# Search among films with (111) faces that contain fluorine for a target electron affinity

One candidate at a time, the electron affinity of 11 films with (111) faces that contain fluorine is calculated with PBEsol in VASP until one comes to 2.34 eV, within 0.20 eV.

From earlier calculations, the mean nearest-neighbour distance values are as follows.

```
candidate      crystal structure                              film  mean nearest-neighbour distance (Å)
Ge3F(111)                      –  10 Å, H-capped, F at the surface                                 2.10
Ca3Cl2F4(111)                  –            9 Å, Cl at the surface                                 2.42
PbF2(111)               fluorite                            10.2 Å                                 2.48
Ca3Br2F4(111)                  –            9 Å, Br at the surface                                 2.45
SrF2(111)               fluorite                            16.6 Å                                 2.49
EuF2(111)               fluorite                             6.6 Å                                 2.44
Ge4F(111)                      –  13 Å, H-capped, F at the surface                                 2.17
CaF2(111)               fluorite                             6.2 Å                                 2.33
Si3F(111)                      –   9 Å, H-capped, F at the surface                                 1.98
Si4F(111)                      –  13 Å, H-capped, F at the surface                                 2.06
SnF2(111)               fluorite                            10.0 Å                                 2.39
```

For films with (111) faces that contain fluorine, previous results link a larger mean nearest-neighbour distance to a smaller electron affinity in most cases, which informs the next choice. First calculated: Ca3Br2F4(111), at 3.14 eV. The value is above the target, so SrF2(111) comes next. Its mean nearest-neighbour distance, 2.49 Å, is larger, and its result is 1.24 eV. A straight line through the last two results puts the target at a mean nearest-neighbour distance of about 2.47 Å. Of the remaining candidates, PbF2(111) comes nearest, with 2.48 Å. It gives 2.44 eV. This is the crystal that was looked for, after three runs.